### A target transverse speed of sound among crystals that contain aluminium

The search covers 10 crystals that contain aluminium, looking for a transverse speed of sound of 3.71 km/s give or take 0.10 km/s. Each candidate is calculated in turn, with PET-OMat-S in UPET. Each candidate has a known volume per atom from earlier calculations. They are as follows.

```
candidate          volume per atom (Å³)
AlGaB2N4 (Pm)                       8.6
ScAl2In2N5 (C2/m)                  11.0
Al2InSb3 (P3m1)                    32.2
NbAlRu2 (Heusler)                  14.9
Al3InAg4Te8 (C2)                   32.3
Al4CuRh (P4/mmm)                   16.7
Al5AgWMo (P4/mmm)                  15.6
Al3Rh2Ru (P4/mmm)                  13.5
Al2SnPbO6 (Fm-3m)                  10.9
Sc2AlN3 (P-3m1)                    10.5
```

Earlier results for crystals that contain aluminium show that those with a larger volume per atom mostly have a lower transverse speed of sound. This guides the choice here, though the rule is drawn from crystals that contain aluminium only. First candidate: Al2InSb3. It gives 2.22 km/s. Below the target, so the search moves to a smaller volume per atom. Al4CuRh, with 16.7 Å³, gives 3.14 km/s. Since the value is too low, Al3Rh2Ru is chosen for its smaller volume per atom of 13.5 Å³. Its result is 3.73 km/s. That result meets the target of 3.71 km/s, and the search stops after three runs.